Using UPET with PET-OMAD-S, we search for the pressure at which the lattice parameter c of Al2In (I4/mmm) equals 12.6943 Å to within 0.0600 Å. For this question, results are available only for 0, 4, 8 and 12 GPa.

The first run, at 12 GPa, gives 12.1774 Å. We know that pressure usually shortens the lattice parameters. With the current value too low, this points to 4 GPa as the next setting, and the run there gives 12.5280 Å. Fitting a straight line to the last two points, we expect the target at roughly 0.2 GPa. The closest available choice, 0 GPa, yields 12.8456 Å. The search ends without a matching setting. The settings 0 GPa and 4 GPa are neighbours, and the target of 12.6943 Å lies between their results, but neither result falls within the tolerance. The closer of the two is 0 GPa, with 12.8456 Å. A straight line between the two results would reach the target at about 1.9 GPa.

The following table gathers every run discussed so far, listed in the order in which they were performed.

| pressure (GPa) | c (Å) |
|---|---|
| 12 | 12.1774 |
| 4 | 12.5280 |
| 0 | 12.8456 |